# Search among films with (001) faces for a crystal with a prescribed electron affinity

Calculations with SIESTA 5.4.2 at the PW91 level were carried out candidate by candidate to find which of 9 films with (001) faces has an electron affinity of 4.6 eV within 0.1 eV. The crystal structures used in these calculations had previously been relaxed at the PBEsol level. For each candidate, the table below gives the band gap obtained in earlier calculations.

| candidate | crystal structure | film | band gap (eV) |
|---|---|---|---|
| ScAlSi2O7(001) | – | 9 Å, Sc at the surface | 2.7 |
| HfO2(001) | P2_1/c | 7.8 Å | 4.2 |
| MnO2(001) | Pnma | 4.6 Å | 0.6 |
| AlInSi2O7(001) | – | 9 Å, In at the surface | 2.2 |
| TiO2(001) | C2/m | 18.8 Å | 2.5 |
| LiAlO2(001) | P4_12_12 | 7.8 Å | 3.8 |
| AlGaSi2O7(001) | – | 9 Å, Ga at the surface | 4.2 |
| OsSe2(001) | Pa-3 | 5.9 Å | 0.2 |
| NaClO4(001) | Cmcm | 10.7 Å | 5.7 |

For films with (001) faces, earlier results indicate that the electron affinity is mostly smaller where the band gap is larger. We use this to guide the choice.

A first calculation for TiO2(001) gives 4.2 eV. Since the result falls short of the target, we moved to a smaller band gap and calculated AlInSi2O7(001) (2.2 eV), obtaining 2.8 eV. The value for AlInSi2O7(001) departs further from the target, against the expected trend, so the band gap is evidently not the only factor. With the result below the target, we turned to OsSe2(001), whose band gap of 0.2 eV is smaller, and found 4.6 eV. Since this lies within the tolerance, this crystal is the one that was looked for, and three runs were needed in all.